For Se (P3_221), the biaxial strain in the (0001) plane is sought at which the minimum direct gap equals 1.283 eV within a tolerance of 0.020 eV. The calculations use HSE06@PBE in GPAW. The crystal structures had previously been relaxed with PBE+D3(BJ). At settings other than -1.6, -0.8, 0, +0.8 and +1.6 %, no runs could be done.

A first run is made at -0.8 %. It gives 0.986 eV. The value lies below the target. To establish the direction of change, a further run is made at 0 %, which yields 1.083 eV. By a linear estimate based on the last two runs, the target lies at about +1.65 %. The next run is therefore at +1.6 %, with the result 1.282 eV. The result therefore agrees with the target of 1.283 eV within the tolerance, and no further run is needed.